## Which pressure gives Co2NiRuSi8 (C2/m) the mean nearest-neighbour distance we want

The target is a mean nearest-neighbour distance of 2.299 Å for Co2NiRuSi8 (C2/m), within 0.002 Å. I varied the pressure and calculated each setting with PBEsol in CP2K 2026.2. At the moment the only settings I can compute are 0, 3, 6, 9 and 12 GPa.

At 0 GPa, the first result is 2.311 Å. Right now the value is too high. Since pressure usually brings the atoms closer together, I moved to 6 GPa. The value there is 2.287 Å. A straight line through the last two runs reaches the target at about 3.0 GPa. The nearest available setting is 3 GPa, which gives 2.299 Å. That is close enough to the target of 2.299 Å, and I stopped there.

This table gives each run in the order I made it.

\begin{tabular}{lr}
\hline
pressure (GPa) & mean nearest-neighbour distance (Å) \\
\hline
0 & 2.311 \\
6 & 2.287 \\
3 & 2.299 \\
\hline
\end{tabular}